We determine the pressure at which the volume per atom of TaNbSe3 (P2_1/m) reaches 20.48 Å³, within 0.07 Å³, using PBE calculations in SIESTA. Calculations are available only at 0, 2, 4 and 6 GPa.

Starting at 6 GPa, we obtain 19.63 Å³. The value so far is too low. Since pressure lowers the volume per atom, the next run used 4 GPa, which gave 20.01 Å³. From the last two runs, a linear estimate puts the target at about 1.5 GPa. The closest available setting is 2 GPa, which gives 20.47 Å³. The result meets the target of 20.48 Å³ within the tolerance, ending the search after three runs.